The pressure is sought at which the band gap of CsReO4 (I4_1/amd) comes to 4.094 eV, to within 0.004 eV. Runs use PBEsol with VASP. Calculations are available only at 0, 2, 4, 6 and 8 GPa.

Starting at 0 GPa, the run gives 4.163 eV.

A value above the target at the end of the range leaves only one direction open. The run with 4 GPa comes next and gives 4.102 eV.

Right direction, not far enough: the next run is at 6 GPa, giving 4.092 eV.

This satisfies the tolerance. No more settings are tried.